We seek, among 10 crystals of four elements, a crystal whose maximum zone-centre phonon frequency without LO shift equals 208 cm⁻¹ to within 20 cm⁻¹. Each candidate is computed in turn with SevenNet-l3i5 in SevenNet 0.13.0.

As a starting point, the table below gives the volume per atom of each candidate from earlier calculations.

```
candidate    structure  volume per atom (Å³)
Sr2ZrRuO6         Pmna                13.499
CoNi2Ru3Si3      I-4m2                13.679
BaHfFe2O6           R3                12.905
GaHgSbTe           R3m                33.182
GaGeSbS4         I-4m2                21.981
Sr2ScNbO6       P4/mmm                13.794
Cs2PtI3Cl3         R3m                39.622
In2Pd3PCl          R3m                19.355
Al2Ga2GeO8        C2/m                10.625
TiAlPtRu          P4mm                14.881
```

For crystals of four elements, earlier results show that a larger volume per atom mostly goes with a lower maximum zone-centre phonon frequency without LO shift. This trend guides the choice of the next candidate.

For GaHgSbTe, the first candidate, the calculated maximum zone-centre phonon frequency without LO shift is 161 cm⁻¹. Since the value is too low, In2Pd3PCl is tried next, having a smaller volume per atom of 19.355 Å³. It yields 388 cm⁻¹. Since the value is too high, GaGeSbS4 is tried next, having a larger volume per atom of 21.981 Å³. It yields 290 cm⁻¹. The search concluded without a match. Based on the results obtained and the rule guiding the selection, the desired crystal should have a volume per atom between 21.981 Å³ and 33.182 Å³, yet none of the remaining untried candidates falls within this range. The closest computed value, 161 cm⁻¹, was found for GaHgSbTe.